### Which pressure brings the band gap of CaSe (rock salt) to a set value?

At which pressure does the band gap of CaSe (rock salt) reach 1.93 eV, within 0.01 eV? You answer this with optB88-vdW calculations in VASP 6.6.1. You can run the calculation only at 0, 1.5, 3 and 6 GPa.

Run one uses 0 GPa and returns 2.07 eV. The first value is too high, and the setting behind it already lies at the edge of the range. The remaining candidates all lie on one side, and 3 GPa comes next. It yields 1.94 eV. That meets the target within the tolerance. The search ends here, after two runs.